# Screening crystals that contain arsenic for a specified estimated Vickers hardness

To find a crystal with an estimated Vickers hardness of 5.00 GPa, within 0.07 GPa, among 11 crystals that contain arsenic, the candidates are calculated successively with SevenNet-0+D3(BJ) in SevenNet.

Previous calculations supply the following values of the formation energy for the candidates.

```
candidate    structure  formation energy (eV/atom)
Al4SbAs3            Cm                      −0.340
Al3Ga4As7           P1                      −0.371
Al2SbAs           Pmm2                      −0.253
In3As2P          I-4m2                      −0.167
Al2In4AsPN4         Cm                      −0.186
Al2AsP           P-4m2                      −0.512
Al5As4P            R3m                      −0.462
Al3As2P          I-4m2                      −0.483
AlIn2AsN2           Cm                      −0.165
Al3SbAs2          P3m1                      −0.295
In5As4P            R3m                      −0.166
```

For crystals that contain arsenic, earlier results suggest that a higher formation energy usually accompanies a lower estimated Vickers hardness, and the candidates are chosen with this in mind.

The first calculation, for In5As4P, gives an estimated Vickers hardness of 3.10 GPa. This result is too low, so a crystal with a lower formation energy is taken next: Al3As2P, with a formation energy of −0.483 eV/atom. It gives 4.98 GPa. With this value, the crystal meets the target of 5.00 GPa and the search is complete after two runs.